The task is to find, among 13 crystals of three elements, a crystal whose mean nearest-neighbour distance is 2.70 Å within 0.04 Å. We use LDA in VASP and calculate one candidate after the other.

We already know the mean atomic mass of all candidates. They are listed below.

| candidate | mean atomic mass (u) |
|---|---|
| LiScO2 (P6_3/mmc) | 21.0 |
| SnSiO3 (Amm2) | 39.0 |
| ZnSnO2 (P-4m2) | 54.0 |
| Nb4ZnPt (C2/m) | 105.3 |
| Rb2Cr2O7 (C2/c) | 35.2 |
| TiMoN (R3m) | 52.6 |
| Nb4VN5 (R-3m) | 49.3 |
| ZrTiGe2 (P-6m2) | 71.1 |
| NaSbO3 (cubic perovskite) | 38.5 |
| ZrSi3O8 (Cmmm) | 25.3 |
| TiMnO4 (Cmmm) | 27.8 |
| TaNO (P2_1/c) | 70.3 |
| NaMgP (P6_3mc) | 26.1 |

Earlier results for crystals of three elements show that those with a higher mean atomic mass mostly have a larger mean nearest-neighbour distance. We use this to guide the choice. We start with TiMnO4. Its mean nearest-neighbour distance is 1.88 Å. The result is below the target. We therefore pick a crystal with a higher mean atomic mass, ZrTiGe2 (71.1 u), and get 2.73 Å. This lies within the tolerance of the target, so we have found our crystal.